The objective was a basal-plane product of resistivity and mean free path of 7.914 ×10⁻¹⁶ Ω m² (tolerance 0.020 ×10⁻¹⁶ Ω m²) for TiAl (P4/mmm), adjusted through the pressure. Runs were done in VASP with PBE. The calculations could be set up at 0, 1.5, 3 and 6 GPa and at no other settings.

The starting point was 3 GPa. The result was 8.153 ×10⁻¹⁶ Ω m². The first value was above the target. A probe at 1.5 GPa was made next and yielded 8.252 ×10⁻¹⁶ Ω m². A straight line through the last two runs reached the target at about 6.6 GPa. The nearest available setting was 6 GPa, which gave 7.924 ×10⁻¹⁶ Ω m². The result met the target of 7.914 ×10⁻¹⁶ Ω m² within the tolerance, so no further runs were made.